The question was at which pressure the band gap of ZnO (wurtzite) reaches 0.81 eV, to within 0.01 eV. I've tried to answer it with PBEsol calculations in FLEUR MaX-R8.1. Bear in mind that the structures were relaxed with a different method, PBE, before these runs. Bear in mind that the only settings available for runs are 0, 5, 10 and 20 GPa.

At 5 GPa, the starting point, the result was 0.70 eV. This falls short of the target. With only one point it is unclear in which direction to move, so the next run was at 10 GPa, which gave 0.74 eV.

Fitting a straight line to the last two runs points to about 18.8 GPa. The run at 20 GPa, as close to that as the settings allow, gave 0.81 eV. That falls within the tolerance, so no further runs were needed.